We are looking for a density of 12.9 g/cm³, within 0.4 g/cm³, among 14 crystals of two elements. The density is calculated for one crystal at a time, with PBE in the unnamed code.

To guide the choice, we use the mean atomic mass, which is known for all candidates:

| candidate | structure | mean atomic mass (u) |
|---|---|---|
| Al4Co | I4/mmm | 33.4 |
| HfH2 | I4/mmm | 60.2 |
| MoP | P-6m2 | 63.5 |
| PbS | I4_1md | 119.6 |
| Ir3Ru4 | Pm-3m | 140.1 |
| Zr3S | Cu3Au type | 76.4 |
| Ta5Br3 | P4/mmm | 143.1 |
| Ga2B | P6/mmm | 50.1 |
| TiW3 | Cu3Au type | 149.8 |
| Na2Sc | P6/mmm | 30.3 |
| ZnO4 | P-6m2 | 25.9 |
| PdB3 | Fm-3m | 34.7 |
| RbZn2 | P6/mmm | 72.1 |
| MoTe2 | CdI2 type | 117.0 |

To choose the next candidate, we use a trend from earlier results for crystals of two elements: where the mean atomic mass is higher, the density is mostly higher too. Our first calculation is for Ga2B, and it gives a density of 5.7 g/cm³. This is too low, so a crystal with a higher mean atomic mass is chosen next: Ir3Ru4, with a mean atomic mass of 140.1 u. It gives 13.0 g/cm³. The result is close enough, so the search can stop here with this crystal.